The question is which of 13 single layers that contain selenium has an electron affinity of 3.635 eV, within 0.080 eV. We calculate the electron affinity for one candidate at a time, with HSEsol in VASP 6.6.1. Structural relaxation was done beforehand, with PBEsol.

For each candidate, the band gap is known from previous calculations, as listed here.

| candidate | band gap (eV) |
|---|---|
| PtSnTeSeS2 | 0.8 |
| SiSnSe2S2 | 1.2 |
| Mo3Te2Se4 | 1.9 |
| BiSbSe3 | 1.1 |
| Sb4Se5S | 1.5 |
| Hf4SeS7 | 1.7 |
| Bi2TeSe2 | 1.6 |
| GeSnSe2S2 | 1.0 |
| W3MoSe8 | 2.1 |
| P2Se3 | 2.6 |
| Hf3TeSe2S3 | 1.2 |
| ZrHfSe2S2 | 1.1 |
| As2Te2Se | 1.2 |

To guide the choice, we rely on a trend seen in earlier results for single layers that contain selenium: where the band gap is larger, the electron affinity is mostly smaller. The first candidate is Bi2TeSe2. Its electron affinity comes out as 4.768 eV. We are above the target and go to a larger band gap: the calculation for P2Se3, with a band gap of 2.6 eV, yields 3.365 eV. The value falls short of the target. A candidate with a smaller band gap is W3MoSe8 (2.1 eV), and its result is 3.521 eV. Linear estimate from the last two points: a band gap of about 1.7 eV. The closest remaining candidate is Hf4SeS7, at 1.7 eV, and it yields 5.052 eV. A straight line through the last two results puts the target at a band gap of about 2.1 eV. Of the remaining candidates, Mo3Te2Se4 (1.9 eV) comes nearest. It gives 3.598 eV. Hence this crystal is the one we set out to find, and the search ends.